We want to find the biaxial strain in the (010) plane at which Sc2ZrAs2S2 (Pmmm) has a density of 4.227 g/cm³, give or take 0.020 g/cm³. To get there, we run SevenNet-l3i5 in SevenNet 0.13.0. Keep in mind that the choices are -3, -1.5, 0, +1.5 and +3 %. We can't do a run at any other setting.

At +3 %, the result is 4.140 g/cm³. So far the result is too low. The physics helps here: stretching a crystal usually lowers its density. Following that, we pick 0 %, which comes out at 4.345 g/cm³. A linear estimate based on the last two runs says about +1.7 %. The nearest setting we have is +1.5 %, giving 4.241 g/cm³. This result meets the target within the tolerance, and with three runs made, we're finished.

Putting all of those runs in one place, in order, gives the following table.

| strain (%) | density (g/cm³) |
|---|---|
| 3 | 4.140 |
| 0 | 4.345 |
| 1.5 | 4.241 |